# A survey of crystals of 5 elements for a chosen effective electron mass

Which of 10 crystals of 5 elements has an effective electron mass of 0.20 mₑ, within 0.04 mₑ? The effective electron mass is determined for one candidate at a time with VASP 6.6.1 using PBE.

For each of the candidates, the band gap has already been calculated in earlier work, and these values are collected in the table below.

| candidate | structure | band gap (eV) |
|---|---|---|
| BaCSNCl | P2_1/m | 4.141 |
| CaNbCrPbO6 | F-43m | 0.685 |
| Ge3SnTe2SeS | Pm | 0.598 |
| Cs4CaSn2PbBr12 | I4/mmm | 1.364 |
| LaTiAlGeO6 | F-43m | 2.506 |
| Zr2Zn4SiGeN8 | P1 | 2.244 |
| Ba2SrHf4SnO12 | I4/mmm | 3.462 |
| SrNbCrPbO6 | F-43m | 0.766 |
| La4Lu2ScAlO12 | Cm | 3.509 |
| LaTiAlPbO6 | F-43m | 2.582 |

For crystals of 5 elements, earlier results show that the band gap and the effective electron mass mostly rise together, with a larger band gap usually coinciding with a larger effective electron mass, and the search made use of this. Beginning with LaTiAlGeO6, one obtains an effective electron mass of 0.45 mₑ. Too high a result leads next to Zr2Zn4SiGeN8, whose band gap of 2.244 eV is smaller, and the calculation gives 0.39 mₑ. Joining the last two results by a straight line suggests a band gap near 1.414 eV. The nearest remaining candidate is Cs4CaSn2PbBr12, with 1.364 eV, for which the result is 0.22 mₑ. The crystal thus satisfies the requirement, and the search concluded after three runs.